Search for the shear strain between [110] and [001] that gives PtSnS (P2_13) the wanted band gap

Using VASP 6.6.1 with PBEsol, a series of runs for PtSnS (P2_13) was made to locate the shear strain between [110] and [001] that gives a band gap of 0.64 eV to within 0.01 eV. Only the settings 0, +1.12, +2.25 and +3.38 % were accessible in the calculations.

A value of 0.66 eV is obtained in the first run, at 0 %. The first run was made at one end of the available range, and its result was too high. Only settings on one side of it therefore remain, and the next run uses +1.12 %, which gives 0.64 eV. The result meets the target of 0.64 eV within the tolerance, which ends the search.